### Screening crystals that contain germanium for a wanted value of Debye temperature

Problem: which of 13 crystals that contain germanium has a Debye temperature of 536 K, within 20 K? I calculate the Debye temperature with MACE-MPA-0 in MACE, one candidate at a time.

Earlier calculations give the volume per atom of each candidate, as listed below.

| candidate | structure | volume per atom (Å³) |
|---|---|---|
| WSiGe | Ibam | 14.39 |
| LuGaGe | P-6m2 | 19.64 |
| MgGe2O5 | P-1 | 10.55 |
| Sr6GeSnO2 | Imm2 | 26.64 |
| Pt3RuSi3Ge | R3 | 14.38 |
| Sc2SiGeO7 | Cm | 12.35 |
| HfGeO4 | P-42_1m | 11.12 |
| Ge3Sn9O16 | C222 | 15.75 |
| HfSiGeSnO8 | P2 | 10.31 |
| MgGeN2 | I-42d | 12.16 |
| CoNiGe4 | R-3m | 15.53 |
| SiGeSn2 | Pm | 28.19 |
| TiGeO4 | Cmmm | 10.21 |

Among crystals that contain germanium, a larger volume per atom has mostly gone with a lower Debye temperature in earlier results, and this guides my choice.

1. I start with MgGeN2, whose Debye temperature comes out as 620 K.
2. The value is too high, so the next candidate is WSiGe, with a larger volume per atom of 14.39 Å³. It yields 523 K.

This is the crystal I was looking for, found after two runs.